# MoSeO2 (P4/mmm): volume per atom controlled by pressure

For MoSeO2 (P4/mmm), the pressure is sought at which the volume per atom comes to 16.7 Å³ (within 0.1 Å³). The runs use PBE in VASP. The accessible settings are limited to 0, 5, 10 and 15 GPa.

Starting at 0 GPa, the result is 18.3 Å³. So far the value is too high, and pressure lowers the volume per atom. Hence the next run uses 5 GPa. Result: 17.7 Å³. Drawing a straight line through the last two results puts the target near 13.3 GPa. The run at 15 GPa, the nearest setting, gives 16.7 Å³. The result is close enough to 16.7 Å³, and the search is complete after three runs.